We seek the biaxial strain in the (11-20) plane at which AlIn3O6 (R3) has a minimum direct gap of 1.76 eV, within 0.01 eV. The calculations use PBE in GPAW. Only the following settings can be computed: -2.4, -1.6, -0.8 and 0 %.

The search begins at 0 %. This gives 1.69 eV. An extreme setting was tried first. The value there is too low. Only one direction is left open. Setting −0.8 % is run next. It yields 1.73 eV.

Draw a straight line through the last two points. It meets the target near −1.40 %. At −1.6 %, the closest setting, we get 1.76 eV. That lies within the tolerance. The search took three runs.